Among 10 crystals of space group Pmm2, we looked for a crystal with a minimum direct gap of 2.91 eV, within 0.04 eV. Each candidate was calculated separately with revTPSS in VASP 6.6.1. The calculations started from crystal structures that had been relaxed with PBE. For all candidates, the mean atomic mass was available in advance, as listed in the following table.

| candidate | mean atomic mass (u) |
|---|---|
| ZrHf2TiO8 | 52.01 |
| Sr2ZrSnO6 | 48.12 |
| Ti2SnPb3O9 | 65.34 |
| ZrTi2Pb3O9 | 63.50 |
| Sr2ZrTiO6 | 41.03 |
| BaPbAsI | 136.59 |
| Sr2TiSnO6 | 43.78 |
| Ba2TiSnO6 | 53.72 |
| BaCaTi2O6 | 36.91 |
| Ta2O5 | 63.13 |

For crystals of space group Pmm2, earlier results had shown that the mean atomic mass and the minimum direct gap mostly moved in opposite directions, with a higher mean atomic mass giving a smaller minimum direct gap. We relied on this when choosing. The first candidate was BaPbAsI, whose minimum direct gap came out at 0.94 eV. With the result too low, we chose Sr2ZrSnO6, whose mean atomic mass of 48.12 u was lower. Its calculation gave 2.91 eV. That result matched 2.91 eV within the tolerance, so the search stopped after two runs.